Question: at which shear strain between [100] and [010] does the band gap of AlGa4In3P8 (Pm) reach 1.318 eV, within 0.010 eV? The answer is obtained from r2SCAN calculations in VASP 6.6.1. Calculations are available only at 0, +2.25, +4.5 and +6.75 %.

Starting at 0 %, the value obtained is 1.439 eV. The value from the first run, taken at the outermost setting, was too high. This left one side of the range open, and +2.25 % was tried next, with the result 1.409 eV. The last step went in the right direction but not far enough. The next run, at +6.75 %, gives 1.286 eV. Since the results at +2.25 % and +6.75 % bracket the target, +4.5 % is tried next and gives 1.353 eV. No available setting reaches 1.318 eV within the tolerance. The two results that enclose it come from the neighbouring settings +4.5 % and +6.75 %. +6.75 % is the closer one, with 1.286 eV. Linear interpolation places the target at about +5.7 %.